The task is to find the biaxial strain in the (001) plane at which LaScAl2O6 (Imm2) has an in-plane stress of −3.2 GPa, within 0.6 GPa, using PBEsol in VASP. Calculations are available only at the following settings: -1.6, -0.8, +0.8 and +1.6 %.

The run at −1.6 % comes first and gives −6.4 GPa.

The value so far is too low. Since more stretching needs more tensile stress, the next run uses −0.8 %, which gives −3.1 GPa.

The result meets the target of −3.2 GPa within the tolerance, so no further run is needed. The search took two runs.